At which biaxial strain in the (010) plane does the volume per atom of TiTaN2 (Imm2) come to 10.659 Å³, within 0.030 Å³? Calculations with PBEsol in SIESTA are used to answer this. Only the settings 0, +1, +2 and +3 % were available for the runs.

At +1 %, the first run yields 10.320 Å³.

With the value too low, the choice of the next setting follows from the fact that stretching a crystal usually gives it more volume. It is +2 %, with a result of 10.494 Å³.

Drawing a straight line through the last two results puts the target at about +2.9 %. Of the available settings, +3 % is nearest, and it gives 10.671 Å³.

With this value inside the tolerance, the search stops after three runs.